For SrCaC2O6 (Pmc2_1), the biaxial strain in the (001) plane is varied until the volume per atom comes to 12.537 Å³ within 0.010 Å³, with each run calculated by r2SCAN in VASP 6.6.1. Runs are possible only at the following settings: 0, +0.75, +1.5 and +2.25 %.

The search begins at 0 %, which gives 12.378 Å³. The value so far is too low. Because stretching a crystal usually gives it more volume, the next run uses +1.5 %, which gives 12.533 Å³. That is close enough to 12.537 Å³, and the search stops after two runs.